## Search among crystals that contain tin for a given effective electron mass

Sought: which of 9 crystals that contain tin has an effective electron mass of 0.154 mₑ, within 0.008 mₑ. The effective electron mass is calculated with r2SCAN in the unnamed code, one candidate at a time. Known minimum direct gap of the candidates, from previous calculations:

| candidate | structure | minimum direct gap (eV) |
|---|---|---|
| ThPdSn | half-Heusler | 0.7 |
| SiSnPb2O8 | Immm | 0.4 |
| SnO2 | rutile | 1.8 |
| SrCaHfSnO6 | Pmmm | 4.5 |
| Zn2GeSnAs4 | I-4 | 0.5 |
| SiGe2SnO8 | Cmm2 | 2.7 |
| ZrSnPb2O6 | P4/mmm | 2.9 |
| Si3SnC4 | P-43m | 2.1 |
| HfSnPb2O6 | P4/mmm | 3.0 |

Earlier results for crystals that contain tin show that those with a larger minimum direct gap mostly have a larger effective electron mass. This was used to guide the choice.

Si3SnC4 is calculated first. Its effective electron mass comes out as 0.504 mₑ.

Since the last value exceeds the target, a candidate with a smaller minimum direct gap is chosen. SiSnPb2O8 (0.4 eV) gives 0.151 mₑ.

With 0.151 mₑ, SiSnPb2O8 meets the target. This took two runs.